At which pressure does the change in volume per atom of La2V2O9 (C2/m) come to -4.9 %, within 0.2 %? We answer this with PBEsol runs in VASP. We can run the calculations only at 2.5, 5, 7.5 and 10 GPa.

At 10 GPa the calculation returns -6.7 %.

The value from the first run, at an end of the range, is too low. The search therefore continues on the remaining side with 7.5 GPa, and the result is -5.0 %.

The run at 7.5 GPa gives -5.0 %, which meets the target of -4.9 %. The search takes two runs.